Finding the share of Cd replaced by Mg that gives CdO (rock salt) a target density

Here the goal is a density of 3.41 g/cm³ for CdO (rock salt), to within 0.20 g/cm³, by adjusting the share of Cd replaced by Mg. I did the calculations with PBE in Quantum ESPRESSO. My runs are limited to 0, 25, 50, 75 and 100 %, with nothing in between.

At 50 % the first calculation gives 5.82 g/cm³.
This is above the target, but one run isn't enough to know where to go, so the second run was at 0 %, giving 7.81 g/cm³.
Wrong direction. Going to 75 %, on the other side, gives 4.71 g/cm³.
The change was in the right direction, just too small, so the next run was at 100 %, which gives 3.48 g/cm³.
That is within the tolerance, so I stopped there.